We want the share of Sn replaced by Al that brings the lattice parameter c of SiSn (R-3m) to 21.564 Å. A deviation of up to 0.008 Å is accepted. The runs use PBE, in CP2K 2026.2. Runs are only possible at 0, 7.14, 12.5 and 25 %.

To begin, we take 7.14 %. This yields 21.531 Å. That is too low. A second point is needed to see the trend. At 25 % the value is 21.658 Å.

From the last two runs, a linear estimate gives roughly 11.8 %. The closest setting we can use is 12.5 %. There the value is 21.565 Å. This meets the target of 21.564 Å. We stop here.

For reference, the runs are set out below in the order in which they were done.

| share replaced (%) | c (Å) |
|---|---|
| 7.14 | 21.531 |
| 25 | 21.658 |
| 12.5 | 21.565 |